Finding the pressure that gives HfCoSi (half-Heusler) its target density

The question for HfCoSi (half-Heusler) is at which pressure its density reaches 9.517 g/cm³, within 0.030 g/cm³. We answer it with PBEsol calculations in GPAW. The settings available for runs are 0, 3, 6 and 12 GPa, and only those.

Our first run is at 6 GPa. It comes out at 9.661 g/cm³.

So far the result is too high. We know that pressure raises the density, so that points to 0 GPa as the next setting. It gives 9.341 g/cm³.

The straight line through the two most recent runs hits the target around 3.3 GPa. At 3 GPa, the nearest available setting, we get 9.505 g/cm³.

That result is within the tolerance, which wraps up the search after three runs.